### Searching crystals that contain aluminium for a chosen minimum direct gap

The aim was to find, among 15 crystals that contain aluminium, one whose minimum direct gap is 1.75 eV to within 0.10 eV, calculating candidates one after another with G0W0@PBEsol in VASP 6.6.1. All structures were relaxed with LDA before these calculations. For each candidate the mean atomic mass was known beforehand, as the table shows.

```
candidate  structure  mean atomic mass (u)
Ga3AlN4         P3m1                 36.52
AlGa2InS6         R3                 47.36
GaAlAs2          R3m                 61.64
AlCuO2      P6_3/mmc                 30.63
LaAlO3          R-3c                 42.78
Al2CS            R3m                 24.51
Al3Sb2As        Imm2                 66.56
YAlGa2N4        P2/m                 38.92
GaAlSb2        P-4m2                 85.06
AlGa3SbP3       Pmm2                 56.35
GaAlAs2        P-4m2                 61.64
Al2GaInP4         Pm                 45.30
AlAs        wurtzite                 50.95
AlGaIn2O6      P-6m2                 42.23
AlBAs2           R3m                 46.91
```

The choice is guided by earlier results for crystals that contain aluminium, in which a higher mean atomic mass mostly came with a smaller minimum direct gap. Starting with AlAs, we obtain 2.60 eV. The value is above the target, and the next candidate therefore has a higher mean atomic mass. For GaAlAs2 (R3m), with 61.64 u, the result is 1.84 eV. The target, 1.75 eV, is thus matched within the tolerance, and the search ends with this crystal after two runs.